### Selecting, from crystals of three elements, a crystal of given elastic constant C11

The aim is to identify which of 13 crystals of three elements has an elastic constant C11 of 54 GPa, to within 10 GPa. The elastic constant C11 is calculated with PET-OMat-S in UPET, one candidate at a time. Previous calculations have established the volume per atom of each candidate. The table below presents these values.

| candidate | volume per atom (Å³) |
|---|---|
| ZnGeO3 (R-3) | 10.3 |
| Al5RhW2 (P4/mmm) | 15.1 |
| Ga4SbP3 (P6_3mc) | 22.9 |
| GaInAs2 (P-4m2) | 26.7 |
| CoNi2Pd (F-43m) | 12.2 |
| Co2Ni2Ru (R-3m) | 11.6 |
| Sc7GaN8 (R-3m) | 11.3 |
| CoCuAg (P3m1) | 13.6 |
| Co3RuSi8 (R-3m) | 13.4 |
| In6AsP5 (P3m1) | 27.0 |
| TiTaW (P3m1) | 17.4 |
| AgPtW6 (Pm-3) | 16.2 |
| MgZn3Te4 (P-43m) | 30.8 |

As earlier results for crystals of three elements show, those with a larger volume per atom mostly have a lower elastic constant C11, and this relationship informs the order in which candidates are examined. As the first candidate, CoNi2Pd is calculated, yielding an elastic constant C11 of 123 GPa. Since the result exceeds the target, the next candidate is chosen with a larger volume per atom. This is AgPtW6, with a volume per atom of 16.2 Å³, and its calculation yields 485 GPa. This departs from the rule of thumb: the result for AgPtW6 lies further from the target, so factors other than the volume per atom must also play a part. To lower the result, a candidate with a larger volume per atom is selected, namely In6AsP5 (27.0 Å³). It yields 98 GPa. This value is too high, so a crystal with a larger volume per atom is considered next: MgZn3Te4, whose volume per atom is 30.8 Å³. It gives 56 GPa. The deviation from the target lies within the tolerance. This crystal is accordingly the one sought, found after four runs.